The question is which of these 15 crystals that contain tungsten has a maximum zone-centre phonon frequency without LO shift of 893.0 cm⁻¹, within 20.0 cm⁻¹. The maximum zone-centre phonon frequency without LO shift is calculated with MACE-MPA-0 in MACE, one candidate at a time.

Earlier calculations give the mean nearest-neighbour distance for every candidate, listed below.

| candidate | mean nearest-neighbour distance (Å) |
|---|---|
| WMoB2 (I4_1md) | 2.0998 |
| Ta4W4SiCN4 (C222) | 2.1202 |
| RuWCN (Pmm2) | 2.1338 |
| Ti2CoCu3W2 (I4mm) | 2.5640 |
| WMoSi2Ge2 (P4mm) | 2.6181 |
| Al7Ir3WMo (P312) | 2.6422 |
| HfNb3WC5 (R3m) | 2.2376 |
| Ru6WMo (P-6m2) | 2.6986 |
| Ta2W3N5 (Cm) | 2.1624 |
| ZrWC2 (R-3m) | 2.2292 |
| Hf2WSiO8 (I-4m2) | 1.8505 |
| TaW5N6 (P3m1) | 1.9937 |
| TiNbCo8W2 (R3m) | 2.4636 |
| CoIrRuW (Pmmm) | 2.6634 |
| NbWSi4 (I4_1/amd) | 2.6322 |

Earlier results for crystals that contain tungsten show that those with a larger mean nearest-neighbour distance mostly have a lower maximum zone-centre phonon frequency without LO shift. That guides the choice of the next candidate.

Starting with WMoB2, the calculated maximum zone-centre phonon frequency without LO shift is 626.7 cm⁻¹. The result is below the target, so I moved to a crystal with a smaller mean nearest-neighbour distance, namely Hf2WSiO8 at 1.8505 Å. It gives 900.4 cm⁻¹. That matches the target within the tolerance, so the search stops with this crystal.